# Finding a specified effective hole mass among crystals of four elements

This protocol describes a search through 12 crystals of four elements for an effective hole mass of 1.977 mₑ, within 0.100 mₑ. The candidates are calculated one by one with VASP 6.6.1 at the PBEsol level.

For each candidate, the minimum direct gap is known from previous calculations, as listed here.

| candidate | structure | minimum direct gap (eV) |
|---|---|---|
| Be3CdSe3S | R3m | 2.52 |
| LuInSi2O7 | C2 | 3.48 |
| SrCaSb4O12 | P-31m | 2.99 |
| MgAlGaSe4 | I-4 | 2.22 |
| MgZnHgTe3 | Cm | 0.78 |
| CsGeI2Br | Cm | 0.66 |
| LaYAl2O6 | R3 | 4.16 |
| K6InAuS4 | R-3 | 0.85 |
| Al3AgAs2Se2 | P-4m2 | 1.00 |
| Y2AlGaP4 | Cm | 1.05 |
| K3NaTe2O6 | P-3 | 3.77 |
| YAlAg2H8 | I-4 | 0.82 |

For crystals of four elements, earlier results indicate that the effective hole mass is mostly larger when the minimum direct gap is larger. The next candidate is chosen with this in mind. The first calculation, for MgAlGaSe4, gives 0.642 mₑ. The result is below the target. We therefore choose a candidate with a larger minimum direct gap, namely K3NaTe2O6 (3.77 eV), and obtain 1.942 mₑ. The search is complete: this is the crystal we were after, found after two runs.